A crystal with a target Fermi velocity among crystals that contain selenium

Which of 11 crystals that contain selenium has a Fermi velocity of 4.244 ×10⁵ m/s, within 0.200 ×10⁵ m/s? I calculated the Fermi velocity for one candidate at a time, using PBEsol in FLEUR MaX-R8.1. The structures used here were relaxed beforehand with PBE+D3(BJ).

Below is the mean atomic mass of each candidate, which is already known.

| candidate | mean atomic mass (u) |
|---|---|
| PtTeSe (P3m1) | 134 |
| HfTeSe (P3m1) | 128 |
| VSe2 (CdI2 type) | 70 |
| AuBSe2 (P3m1) | 91 |
| SnTeSe (P3m1) | 108 |
| PtSe2 (CdI2 type) | 118 |
| TiSe2 (CdI2 type) | 69 |
| BiSe (NiAs type) | 144 |
| GaAgSeS (R3m) | 72 |
| BiSe (rock salt) | 144 |
| NiTeSe (P3m1) | 88 |

Among crystals that contain selenium, a higher mean atomic mass has mostly gone with a higher Fermi velocity in earlier results. That guided the choice here. First candidate: PtSe2, giving 4.653 ×10⁵ m/s. Too high. I moved to a lower mean atomic mass with AuBSe2 (91 u), which gives 8.360 ×10⁵ m/s. Against the rule of thumb, AuBSe2 moved the value away from the target. The mean atomic mass evidently does not decide alone. I continued from there. Since the value is too high, the next choice is TiSe2, whose mean atomic mass is lower at 69 u. The result is 4.284 ×10⁵ m/s. So this crystal is the one that was wanted, and no further candidates need to be checked.